We want the mean nearest-neighbour distance of K2Te (antifluorite) to come to 3.5392 Å, within 0.0008 Å, and ask which strain along [001] under uniaxial stress achieves this. The answer comes from r2SCAN calculations in VASP. The choice is restricted to -1, 0, +1 and +2 %, since these are the only settings at which a run can be made.

The first run, at +2 %, gives 3.5553 Å. So far the value is too high. Physics gives a clear hint here: stretching a crystal usually moves its atoms apart. Following that hint, we move to 0 % and obtain 3.5445 Å.

Drawing a straight line through the last two results, we expect the target at roughly -1.0 %. We run at -1 %, the closest available setting, and obtain 3.5395 Å. This result lies within the tolerance, which completes the search.